# Required strain along [110] under uniaxial stress for a given uniaxial stress of GaAs (zinc blende)

Goal: find the strain along [110] under uniaxial stress that brings the uniaxial stress of GaAs (zinc blende) to 2.45 GPa within 0.30 GPa, using PBEsol calculations in GPAW 26.7.0. My runs are limited to -2.4, -1.2, +1.2 and +2.4 %.

Starting point: -1.2 %, with a result of -1.35 GPa.

The value so far is too low. Since more stretching needs more tensile stress, I moved to +1.2 %, which gave 1.28 GPa.

From the last two runs, a linear estimate points to about +2.3 %, so I chose +2.4 % as the nearest available setting. It gives 2.47 GPa.

That meets the target within tolerance. I ended the search after three runs.